The aim is to find the biaxial strain in the (001) plane at which the volume per atom of PtIrSi2 (Pmn2_1) comes to 14.20 Å³, within 0.03 Å³. Calculations with LDA in VASP are used for this. Runs may be made at -2, -1, 0, +1 and +2 %. No other settings are possible.

The initial run at 0 % gives a value of 14.35 Å³.

As stretching a crystal usually gives it more volume, and the present result is too high, the setting −1 % lies on the appropriate side. Its run gives 14.19 Å³. This is within the tolerance, and the search ends here.